Which share of As replaced by Sb brings the density of Ga2AsP (Pm) to 5.01 g/cm³, within 0.01 g/cm³? r2SCAN calculations in VASP 6.6.1 give the answer. The only available settings are 0, 33.3, 66.7 and 100 %.

The first run, at 0 %, gives 4.75 g/cm³. The opening run took the outermost setting and fell short of the target. This leaves a single direction open. Moving to 66.7 % gives 4.93 g/cm³. Drawing a straight line through the last two results puts the target near 96 %. The closest available setting is 100 %, which gives 5.01 g/cm³. This is within tolerance of the target, so the search ends.